To find out which thickness of a film with (001) faces brought the mean nearest-neighbour distance of BaSi (Cmcm) to 2.8770 Å (within 0.0030 Å), I did a series of calculations in GPAW 26.7.0 with PBEsol. Runs were possible at 4.1, 10.2, 16.4 and 22.5 Å and at no other settings.

At 4.1 Å, the first result was 2.8173 Å.

The result from the first run, made at an end setting, was too low. Because no setting existed past that end, the search could only continue in one direction, and 10.2 Å gave 2.8712 Å.

That moved in the right direction but fell short, so I went further, to 22.5 Å, which gave 2.8859 Å.

The results at 10.2 Å and 22.5 Å bracketed the target, so I ran 16.4 Å next, between them, and got 2.8790 Å.

The result was within the tolerance, which ended the search after four runs.

Below is the full list of runs, in the same order as they were made.

```
thickness (Å)  mean nearest-neighbour distance (Å)
4.1                                         2.8173
10.2                                        2.8712
22.5                                        2.8859
16.4                                        2.8790
```